### Finding the thickness of a film with (010) faces at which AlAuAsBr (Cc) reaches a target ionisation energy

At what thickness of a film with (010) faces does AlAuAsBr (Cc) reach an ionisation energy of 5.237 eV, within 0.005 eV? Calculations with PBEsol in the unnamed code can answer that, as follows. Of all the settings one might want, only 9.1, 13.7, 18.2 and 22.8 Å can actually be computed.

I started at 13.7 Å, which gives 5.299 eV. That is too high, and from one run alone it is not clear which way to go, so a second run is made at 18.2 Å. It gives 5.234 eV. That is within tolerance of the target, so the search stops here.